# Determination of the pressure at which SiO2 (P4_12_12) attains a target elastic constant C12

The pressure at which the elastic constant C12 of SiO2 (P4_12_12) reaches 8.31 GPa, within 1.00 GPa, was sought by calculations at the PBEsol level with VASP 6.6.1. Calculations can be performed only at the following settings: 0, 1.5, 3 and 6 GPa.

At 6 GPa, a value of 25.50 GPa was obtained in the first run. A value above the target was obtained in the first run, which used a setting at one end of the range. The search is therefore continued on the one remaining side, with 3 GPa. The result is 12.41 GPa. According to a straight line through the last two runs, the target lies at about 2.1 GPa. The closest setting available, 1.5 GPa, gave 7.82 GPa. This lies within the tolerance, and the search is ended.